Among 14 films that contain zinc, we search for one whose surface energy equals 1.512 J/m² to within 0.060 J/m². Each candidate is calculated in turn with r2SCAN+rVV10 in the unnamed plane-wave code. As a starting point, the following table gives the mean nearest-neighbour distance of each candidate, taken from earlier calculations.

\begin{tabular}{lrrr}
\hline
candidate & crystal structure & film & mean nearest-neighbour distance (Å) \\
\hline
ZnSnAsP(010) & Cc & 4.1 Å & 2.3841 \\
Zn2AsBr(11-20) & R3m & 8.1 Å & 2.3906 \\
ZnInAsTe(11-20) & R3m & 8.6 Å & 2.5157 \\
HgZnTe2(110) & I-42d & 13.4 Å & 2.6528 \\
MgZnO2(11-20) & R3m & 8.1 Å & 1.9142 \\
Mg2ZnHgO4(010) & Amm2 & 12.0 Å & 1.9628 \\
Mg2ZnO3(010) & Immm & 4.3 Å & 2.0976 \\
ZrZnN2(11-20) & P3m1 & 9.8 Å & 1.9676 \\
MgZn2Te3(11-20) & P3m1 & 6.7 Å & 2.6190 \\
MgZn3O4(11-20) & P3m1 & 6.6 Å & 1.8989 \\
InGaZnO4(11-20) & R3m & 6.7 Å & 1.9286 \\
MgZn2CdO4(010) & Amm2 & 12.0 Å & 1.9377 \\
Y2ZnNiO6(11-20) & R-3 & 5.4 Å & 1.9317 \\
ZnS(11-20) & wurtzite & 3.8 Å & 2.2423 \\
\hline
\end{tabular}

Earlier results give a useful pointer here: among films that contain zinc, those with a larger mean nearest-neighbour distance tend, in most cases, to have a lower surface energy.

The search starts with Mg2ZnO3(010), whose surface energy is found to be 1.169 J/m². Being below the target, this result leads us to Mg2ZnHgO4(010), which has a smaller mean nearest-neighbour distance of 1.9628 Å. The calculation returns 0.921 J/m². Contrary to the expected tendency, Mg2ZnHgO4(010) lies further from the target. The mean nearest-neighbour distance alone does not decide the outcome, and we continue. Since the value is too low, we move to a crystal with a smaller mean nearest-neighbour distance, namely MgZnO2(11-20) at 1.9142 Å. Its result is 1.487 J/m². Since this result falls within the tolerance, this is the crystal that was sought, found after three runs.